We searched 12 films with (0001) faces for a minimum direct gap of 4.05 eV (tolerance 0.10 eV), calculating one candidate after another with PBEsol in Quantum ESPRESSO 7.5.

Earlier calculations give the mean nearest-neighbour distance of each candidate:

```
candidate,crystal structure,film,mean nearest-neighbour distance (Å)
Ti3Zn2O8(0001),R-3m,14.1 Å,1.932
Si3Br(0001),–,"10 Å, H-capped, Br at the surface",2.284
CaSnO3(0001),R-3,15.2 Å,2.103
ScInO3(0001),R-3,19.2 Å,2.061
In2O3(0001),R-3c,19.3 Å,2.099
Rb3Sb(0001),P6_3/mmc,16.7 Å,3.671
Si3Cl(0001),–,"10 Å, H-capped, Cl at the surface",2.203
SnO2(0001),P3_121,6.3 Å,1.978
Al2O3(0001),R-3c,8.7 Å,1.798
ZnSnO3(0001),R-3,4.7 Å,1.928
Y2O3(0001),R-3c,14.9 Å,2.179
SrCd2As2(0001),P-3m1,7.3 Å,2.739
```

The choice is guided by earlier results for films with (0001) faces: in these, a larger mean nearest-neighbour distance usually comes with a smaller minimum direct gap. For Al2O3(0001), the first candidate, the minimum direct gap is 4.88 eV. Too high. A larger mean nearest-neighbour distance should help, so In2O3(0001) (2.099 Å) comes next, giving 1.16 eV. The last two results, taken on a straight line, point to a mean nearest-neighbour distance near 1.865 Å. Next is ZnSnO3(0001), closest at 1.928 Å. It gives 2.53 eV. No crystal was found. On the evidence gathered and the rule steering the search, the mean nearest-neighbour distance ought to lie between 1.798 Å and 1.928 Å, and no untried candidate has a mean nearest-neighbour distance in that range. The best result was Al2O3(0001)'s, at 4.88 eV.